This part of the data set asks at which biaxial strain in the (0001) plane the band gap of AlN (wurtzite) reaches 3.87 eV, within 0.04 eV. The answer comes from calculations with LDA in Quantum ESPRESSO. All crystal structures in this set come from an earlier relaxation with PBEsol. The settings covered by the runs are -1.2, 0, +1.2 and +2.4 %. No other settings can be checked with this data.

The search starts at 0 %, where the result is 4.11 eV. The result lies above the target. To learn which way to go, a second run is made at +2.4 %, giving 3.63 eV.

From a straight line through the last two points, the target lies at about +1.2 %. The run at +1.2 %, which is closest to that, gives 3.87 eV. This meets the target of 3.87 eV within the tolerance. The search took three runs in total.